Calculations with HSE06 in VASP are used to find the biaxial strain in the (110) plane at which the minimum optical phonon frequency of SiO2 (I-42d) comes to 67.01 cm⁻¹, within 3.00 cm⁻¹. The available runs cover 0, +1.5, +3 and +4.5 % and nothing in between.

Starting from 0 %, the calculation gives 118.34 cm⁻¹. The search began at one boundary of the settings, where the value proved too high. Moving to the only side left, it tries +3 % and finds 87.34 cm⁻¹.

A linear estimate from the last two results points to about +5.0 %. We run the nearest available setting, +4.5 %, and get 67.80 cm⁻¹. The value meets the target of 67.01 cm⁻¹ within the tolerance. The search is complete after three runs.